At what pressure does WMoN2 (P-3m1) get a lattice parameter a of 2.818 Å, within 0.004 Å? Calculations with PBE in CP2K answer that. Keep in mind that calculations could only be done for 0, 4, 8 and 16 GPa.

At 0 GPa, the first calculation comes out at 2.854 Å. Here the physics helps: pressure usually shortens the lattice parameters. With the current value too high, the search moves to 4 GPa, giving 2.842 Å.

That moved the right way but not far enough, so the next run is at 8 GPa, further on. It gives 2.831 Å. Based on a straight line through the previous two runs, about 12.7 GPa should do it. Running at 16 GPa, the nearest option, gives 2.811 Å. The search ends without a match. Results for 8 GPa and 16 GPa bracket 2.818 Å, yet both miss the tolerance. Of the two, 16 GPa is closer (2.811 Å). A linear estimate puts the target at about 13.2 GPa.